The question for this part of the work was which of 14 crystals that contain antimony reaches a volume per atom of 27.9 Å³, within 0.5 Å³. We answered it with PET-OMAD-S+D3(BJ) calculations in UPET, one candidate after another. The following table lists the candidates together with their mean atomic mass, known in advance.

```
candidate,structure,mean atomic mass (u)
Al2SbP,R3m,51.7
AlB3Sb3As,R3m,62.5
BiSbTe3,C2/m,142.7
Al3Ga2Sb5,Imm2,82.9
GaInSb2,F-43m,107.0
Ga4InSb5,R3m,100.3
Ga2BSbAs2,P3m1,70.3
Al2Ga4Sb3As3,Cm,76.9
Bi2Sb2Te3Se3,R3m,128.1
BiSbTeSe2,R3m,123.3
Bi2Sb2Te2Se3S,R3m,118.6
Al2InSbAs2,I-4m2,73.4
Ir2SbAsS2,P2_1,107.5
Al2In4B2Sb3As5,P1,79.7
```

For crystals that contain antimony, previous results indicate that the volume per atom tends to be larger where the mean atomic mass is higher, and the choice of the next candidate followed this trend.

Our starting point was BiSbTe3, for which the calculation gave 30.6 Å³. That was higher than wanted, so the search continued with BiSbTeSe2, which has a lower mean atomic mass at 123.3 u. Its result was 27.2 Å³. The last two results, joined by a straight line, suggest a mean atomic mass of about 127.3 u. The nearest remaining candidate is Bi2Sb2Te3Se3 (128.1 u), for which we found 28.1 Å³. The search therefore stopped with this crystal as the one being looked for.